The question is which pressure gives Pt (fcc) a volume per atom of 14.58 Å³, within a tolerance of 0.03 Å³. Each step is a calculation with EAM, carried out in LAMMPS. Because runs can only be performed at 0, 5, 10 and 15 GPa, the question comes down to choosing among these settings.

To begin with, a run at 0 GPa gives 15.06 Å³.

So far the result is too high. Physics offers a guide here: pressure lowers the volume per atom. Following that hint, the next run uses 10 GPa and yields 14.58 Å³. The result sits close enough to the target to count as a hit, and the search finishes after two runs.